# Finding the biaxial strain in the (110) plane that gives BaB6 (Pm-3m) a chosen maximum zone-centre phonon frequency without LO shift

At which biaxial strain in the (110) plane does the maximum zone-centre phonon frequency without LO shift of BaB6 (Pm-3m) reach 1237.7 cm⁻¹, to within 6.0 cm⁻¹? We answer this with PET-OMAD-S+D3(BJ) calculations in UPET 0.3.1. Runs are possible only at the following settings: -3.6, -2.4, -1.2 and 0 %.

The search begins with a run at -2.4 %, which gives 1197.2 cm⁻¹.
This is too low, and one run does not tell us which way to go. A second run at -1.2 % gives 1154.8 cm⁻¹.
From the last two runs, a linear estimate places the target at about -3.5 %. At -3.6 %, the nearest available setting, we obtain 1241.5 cm⁻¹.
This is within the tolerance, so the search ends here.